This record addresses the following question: at which biaxial strain in the (001) plane does the strain normal to the plane of Ba2HfTiO6 (P4/mmm) reach 0.94 %, within 0.09 %? The answer is determined by calculations with HISS in the unnamed code. The search is restricted to the computed settings, namely -1.5, -0.75, +0.75 and +1.5 %.

The search begins at −0.75 %, where the result is 0.46 %. As a crystal that is stretched in a plane usually gets thinner across it, and the value obtained so far was too low, the search continued with −1.5 %. The result was 0.94 %. With this result the target of 0.94 % is met within the tolerance, and the search ends.